Among 11 crystals that contain lanthanum, we look for a formation energy of -0.9937 eV/atom, allowing a tolerance of 0.1000 eV/atom. The formation energy is computed with PBEsol in Quantum ESPRESSO, one candidate at a time.

As a starting point, the table below gives the mean nearest-neighbour distance of each candidate, taken from earlier calculations.

```
candidate,structure,mean nearest-neighbour distance (Å)
Sr6Ca5La3,Pm,3.86
SrLa2FeO6,R-3,2.04
LaNiC2,Amm2,1.86
LaY3,Cu3Au type,3.56
RbLaTiO4,I4mm,2.17
LaAlO3,R-3c,2.02
LaYGa2O6,I-42m,2.04
LaS,rock salt,2.90
LaHO2,P2_1/m,1.69
La2SnPbO6,R-3,2.18
LaSi2,I4_1/amd,2.60
```

Among crystals that contain lanthanum, a larger mean nearest-neighbour distance has mostly gone together with a higher formation energy in earlier results, and the choice of candidates is guided by this. A first calculation for RbLaTiO4 yields -2.9447 eV/atom. Because this is too low, the search moves to LaY3, a crystal with a larger mean nearest-neighbour distance of 3.56 Å. Its result is 0.0310 eV/atom. From the last two results, a linear estimate suggests a mean nearest-neighbour distance of about 3.08 Å. We therefore calculate LaS, whose mean nearest-neighbour distance of 2.90 Å is the closest left, and obtain -2.2488 eV/atom. The search ends here without a match for the target of -0.9937 eV/atom. The results obtained so far, read alongside the guiding rule, indicate that the wanted crystal should have a mean nearest-neighbour distance between 2.90 Å and 3.56 Å. No candidate that remains untried has a mean nearest-neighbour distance in this interval. Of the crystals computed, LaY3 came closest, with a value of 0.0310 eV/atom.